Working out the strain along a shortest lattice vector under uniaxial stress needed for a given minimum direct gap in Ga6Te3Se2S (single layer)

The question was at which strain along a shortest lattice vector under uniaxial stress the minimum direct gap of Ga6Te3Se2S (single layer) would reach 1.071 eV, within 0.010 eV, and we answered it with PBE calculations in the unnamed code. Only the settings 0, +1.5, +3 and +6 % are admissible for the calculations.

To begin with we ran at +6 %, and the result was 0.886 eV.

That first run, at the outermost setting, gave a value that was too low. Nothing lay past it, so we went the other way to +3 %, and the result was 1.005 eV.

The linear estimate from the last two runs put the target at about +1.3 %, so we went to +1.5 %, the nearest available setting. That gave 1.067 eV.

That landed within the tolerance, which ended the search.